Films with (100) faces that contain fluorine: selection by electron affinity

This search covers 12 films with (100) faces that contain fluorine. The target is an electron affinity of 1.133 eV, within 0.200 eV, calculated with PBEsol in GPAW for one candidate at a time. For each candidate, previous calculations provide the mean nearest-neighbour distance, as shown below.

| candidate | crystal structure | film | mean nearest-neighbour distance (Å) |
|---|---|---|---|
| ZnPbPF(100) | P4/nmm | 4.0 Å | 2.296 |
| Sr2Zn2AsPF2(100) | – | 8 Å, P at the surface | 2.391 |
| Cd3Br4F2(100) | I4/mmm | 7.9 Å | 2.412 |
| BaCdAsF(100) | P4/nmm | 10.9 Å | 2.624 |
| BaClF(100) | P4/nmm | 8.7 Å | 2.730 |
| SrCa2F6(100) | I4/mmm | 3.9 Å | 2.256 |
| SrCdSbF(100) | P4/nmm | 6.6 Å | 2.589 |
| CaHgF4(100) | Cmmm | 10.9 Å | 2.235 |
| AlFeF5(100) | Immm | 9.0 Å | 1.819 |
| PtF4(100) | Fdd2 | 13.9 Å | 1.904 |
| PbClF(100) | P4/nmm | 10.2 Å | 2.582 |
| PbBrF(100) | P4/nmm | 10.4 Å | 2.611 |

Within films with (100) faces that contain fluorine, earlier data show that crystals with a larger mean nearest-neighbour distance mostly have a smaller electron affinity. This is used to direct the search. The first candidate is PtF4(100), whose electron affinity comes out as 7.650 eV. Since the result is too high, BaClF(100) is chosen next for its larger mean nearest-neighbour distance of 2.730 Å. The result is 1.152 eV. With the target at 1.133 eV, this result is close enough, and the search concludes with this crystal.